Using PBEsol in Quantum ESPRESSO 7.5, I vary the strain along [110] under uniaxial stress until the uniaxial stress of VO2 (rutile) is −7.42 GPa to within 0.70 GPa. Runs are possible at -1.5, -0.75, +0.75 and +1.5 % and at no other setting.

At +0.75 % the result is 3.45 GPa.

Result is too high. From physics, more stretching needs more tensile stress. Next I ran −1.5 %, and it gave −7.43 GPa.

That matches −7.42 GPa within tolerance. Done.

Between the runs, an interpolation puts exactly −7.42 GPa at about −1.498 %.